The question for PdPt3Si3Ge (Pm) is at which biaxial strain in the (010) plane its density reaches 11.50 g/cm³, within 0.02 g/cm³. We are answering it with PET-OMAD-S calculations in UPET. For now, the set of settings we can run is limited to -3, -1.5, 0, +1.5 and +3 %.

First up is the run at 0 %, which gives 11.66 g/cm³.

So far the result is too high. Since stretching a crystal usually lowers its density, we moved to +3 % next, and that gave 11.47 g/cm³.

The results at 0 % and +3 % bracket the target, so we tried +1.5 % in the middle ground and got 11.56 g/cm³.

Between the neighbouring settings +1.5 % and +3 % lies the target of 11.50 g/cm³, and neither result lands within the tolerance. The nearest is +3 % at 11.47 g/cm³. For reference, a straight line through both results hits 11.50 g/cm³ at about +2.5 %.